**Search among crystals that contain iodine for a wanted formation energy**

Calculations with r2SCAN in GPAW were run one candidate at a time to find which of 13 crystals that contain iodine had a formation energy of -1.16 eV/atom, within 0.05 eV/atom.

The mean nearest-neighbour distance of each candidate was already known from earlier calculations and is listed below.

<table>
<tr><th>candidate</th><th>structure</th><th>mean nearest-neighbour distance (Å)</th></tr>
<tr><td>Cs2PtI6</td><td>Fm-3m</td><td>3.02</td></tr>
<tr><td>Na2PdI2Br4</td><td>I4/mmm</td><td>2.83</td></tr>
<tr><td>MgNiPI</td><td>Pmm2</td><td>2.37</td></tr>
<tr><td>K2GeSnI6</td><td>Pm</td><td>2.98</td></tr>
<tr><td>CsSnIBrCl</td><td>P4/mmm</td><td>3.12</td></tr>
<tr><td>CaI2</td><td>Pnnm</td><td>3.13</td></tr>
<tr><td>TaCu3As2I2</td><td>Cmm2</td><td>2.47</td></tr>
<tr><td>TlI</td><td>Cmcm</td><td>3.33</td></tr>
<tr><td>RbICl2</td><td>R-3m</td><td>2.82</td></tr>
<tr><td>Cu2HgI4</td><td>P-42m</td><td>2.66</td></tr>
<tr><td>CaZrPI</td><td>R3m</td><td>2.80</td></tr>
<tr><td>CsGeI2Br</td><td>Pmmm</td><td>3.12</td></tr>
<tr><td>NaI</td><td>rock salt</td><td>3.23</td></tr>
</table>

Among crystals that contain iodine, earlier results indicated that the formation energy was mostly lower where the mean nearest-neighbour distance was larger. The search was guided by this. We started with Na2PdI2Br4, which gave -0.94 eV/atom. Since the value was too high, the next candidate had a larger mean nearest-neighbour distance. This was K2GeSnI6, with a mean nearest-neighbour distance of 2.98 Å, and it gave -1.07 eV/atom. That was too high, so a crystal with a larger mean nearest-neighbour distance came next: Cs2PtI6, whose mean nearest-neighbour distance was 3.02 Å. It gave -1.14 eV/atom. This crystal met the requirement, and no further candidates were checked.